Our task is to find the pressure that brings the mean nearest-neighbour distance of Zr2ZnInNi (Cmmm) to 2.5798 Å, within 0.0030 Å. Each trial is a calculation with PBE, run in VASP. The choice is restricted. Runs are possible at 0, 2.5, 5 and 10 GPa, and not at values in between.

A first calculation at 0 GPa gives 2.6362 Å. Here the result is too high. Since pressure usually brings the atoms closer together, we can tell where to look rather than guess. The next run uses 2.5 GPa, and it yields 2.6206 Å. The last two runs define a straight line. It meets the target at about 9.0 GPa, so we take the nearest setting, 10 GPa. The result is 2.5806 Å. The run at 10 GPa gives 2.5806 Å, which is close enough to 2.5798 Å. The search ends after three runs.